Finding a crystal with a given Young's modulus among crystals of space group P6_3/mmc

Among 11 crystals of space group P6_3/mmc, which one has a Young's modulus of 111 GPa, within 2 GPa? Calculations with r2SCAN+D3(BJ) in VASP check one candidate at a time. The volume per atom of every candidate is known from earlier calculations. Here they are.

| candidate | volume per atom (Å³) |
|---|---|
| NbTe2 | 27.1 |
| Al | 15.6 |
| WSe2 | 20.5 |
| HfTe2 | 30.9 |
| RuSe2 | 20.3 |
| TiTe2 | 27.8 |
| CdSe | 27.1 |
| MoSe2 | 20.5 |
| RuS2 | 17.7 |
| TiSe2 | 22.1 |
| TiS2 | 19.2 |

Earlier results for crystals of space group P6_3/mmc help here. In these, the Young's modulus is mostly lower when the volume per atom is larger. The first candidate is NbTe2. Its Young's modulus comes out as 53 GPa. That is too low. So a crystal with a smaller volume per atom is next: RuS2, with 17.7 Å³. It gives 67 GPa. This is too low, so we need a smaller volume per atom. Al has 15.6 Å³. Its result is 112 GPa. So this is the crystal we wanted. It meets 111 GPa.